**Choice of biaxial strain in the (110) plane for a target effective electron mass in Si5GeN8 (I-4)**

The question is which biaxial strain in the (110) plane gives Si5GeN8 (I-4) an effective electron mass of 0.673 mₑ, allowing a deviation of 0.006 mₑ. I answer it with CP2K, at the LDA level. Before these calculations I relaxed the crystal structures with a different method, r2SCAN. Only the settings -2, -1, 0, +1 and +2 % are open to calculation.

At 0 % the result is 0.639 mₑ. Too low. To find the direction I need a second point, and at +2 % I obtain 0.733 mₑ.

The linear estimate through the last two points is +0.7 %. Taking the nearest available setting, +1 %, I obtain 0.673 mₑ. This is within the tolerance, so I stop here.